Determination of the strain along [100] under uniaxial stress at which SiGeO4 (Cmmm) attains a target uniaxial stress

The aim is to find the strain along [100] under uniaxial stress at which the uniaxial stress of SiGeO4 (Cmmm) equals -4.3 GPa to within 0.9 GPa. Calculations were performed with PET-OMat-S+D3(BJ) in UPET. Calculations are available only at -2, -1, +1 and +2 %.

At -2 %, the first calculation yields -10.1 GPa. The result is too low. The side of the next step is fixed by the fact that more stretching needs more tensile stress, and the run at +1 % gave 4.5 GPa. A straight line through the last two runs reaches the target at about -0.8 %. The nearest available setting is -1 %, which gives -4.8 GPa. This is within the tolerance, and the search ends after three runs.